Which of 13 crystals that contain hafnium has a formation energy of -1.69 eV/atom, within 0.10 eV/atom? To answer this, the formation energy is calculated for one candidate at a time with PBE in Quantum ESPRESSO. The following table lists the mean nearest-neighbour distance of the candidates, drawn from calculations carried out earlier.

```
candidate,mean nearest-neighbour distance (Å)
SrCaHf2O6 (I-42m),2.18
Zr3HfNi7Ge6 (R-3m),2.55
ZrHfTiSiO8 (Pmm2),1.85
Ca2HfSnO6 (Fm-3m),2.21
HfTiV2O8 (Pm),1.83
ZrHfSi2 (P2_1/m),2.60
HfTiS4 (P-4m2),2.48
BaSrHf2O6 (P4/nbm),2.22
HfTiNb2O8 (Cmm2),2.03
Hf4N3 (I4/mmm),2.23
CsYHf2O6 (P4/mmm),2.22
ZrHfN2 (P4/mmm),2.28
ZrHfPb2O6 (I4mm),2.15
```

Previous work on crystals that contain hafnium shows that a larger mean nearest-neighbour distance usually goes with a higher formation energy. Within crystals that contain hafnium, this serves as a guide when choosing which candidate to calculate.

First, ZrHfTiSiO8 is calculated, giving a formation energy of -3.04 eV/atom. The result is below the target, which points to a crystal with a larger mean nearest-neighbour distance. SrCaHf2O6, whose mean nearest-neighbour distance is 2.18 Å, gives -3.36 eV/atom. With SrCaHf2O6 the result moves the wrong way, so the mean nearest-neighbour distance is only a rough guide. The search continues from here. Since the result falls short of the target, ZrHfSi2 is chosen next for its larger mean nearest-neighbour distance of 2.60 Å. Its value is -0.87 eV/atom. A linear estimate from the last two results places the target at a mean nearest-neighbour distance of about 2.46 Å. The nearest remaining candidate is HfTiS4, at 2.48 Å, which yields -1.13 eV/atom. Too high, so the search moves to a smaller mean nearest-neighbour distance. ZrHfN2, at 2.28 Å, yields -1.74 eV/atom. Being within the tolerance, this crystal satisfies the search, and no further candidates are examined.